# Matching a prescribed band gap within a set of crystals that contain indium

Which of 10 crystals that contain indium has a band gap of 2.224 eV, within 0.050 eV, is settled here by calculating the candidates one after another with PBE in Quantum ESPRESSO 7.5. Prior to the calculations reported here, each structure was relaxed with PBEsol.

Already known for all candidates, the mean atomic mass is collected in the table below.

```
candidate	mean atomic mass (u)
Li3In2 (R-3m)	50
InBi (P4/nmm)	162
ScGaIn2N4 (Cm)	50
AlInAs2 (R3m)	73
GaIn2N3 (Pm)	57
Ti6GaIn (P-6m2)	59
Ga3InN4 (P-4m2)	48
Sc2InN3 (P-3m1)	41
ScGa2InO6 (P-3m1)	40
Al2In3P5 (I-4m2)	55
```

The choice of the next candidate draws on earlier results for crystals that contain indium: there, a higher mean atomic mass mostly accompanies a smaller band gap.

For Sc2InN3, the first candidate, the band gap comes out as 1.042 eV. The result is too low, so the next candidate should have a lower mean atomic mass: ScGa2InO6, at 40 u, which gives 2.216 eV. With this result inside the tolerance, the search among crystals ends after two runs.